**Maximum zone-centre phonon frequency without LO shift as a selection criterion within crystals of space group Cm that contain nitrogen**

Among 11 crystals of space group Cm that contain nitrogen, which has a maximum zone-centre phonon frequency without LO shift of 1446 cm⁻¹, within 7 cm⁻¹? To find out, we calculated the maximum zone-centre phonon frequency without LO shift of one candidate at a time with PET-OMAD-S in UPET.

The table below gives the mean nearest-neighbour distance for each candidate, as obtained in earlier calculations.

```
candidate  mean nearest-neighbour distance (Å)
ScGa4InN6                                 1.97
YSc3AlN5                                  2.16
AlB5As2N4                                 1.54
YAl2InN4                                  1.96
Sc2AsN                                    2.21
YScGa2N4                                  2.10
TaWCN                                     2.17
NbW3CN3                                   1.98
VW3CN3                                    1.97
TaW3CN3                                   1.98
Ta3NbCN3                                  2.02
```

For crystals of space group Cm that contain nitrogen, earlier results indicate that the maximum zone-centre phonon frequency without LO shift is mostly lower where the mean nearest-neighbour distance is larger. The choice of candidates follows this trend. A first calculation for Sc2AsN gives 584 cm⁻¹. Too low a value calls for a smaller mean nearest-neighbour distance. The next candidate is YAl2InN4, at 1.96 Å, and it gives 720 cm⁻¹. This is too low, so the next candidate should have a smaller mean nearest-neighbour distance. We chose AlB5As2N4, with a mean nearest-neighbour distance of 1.54 Å, which gives 1449 cm⁻¹. With 1449 cm⁻¹, the result for AlB5As2N4 is within the tolerance, and the search ends after three runs.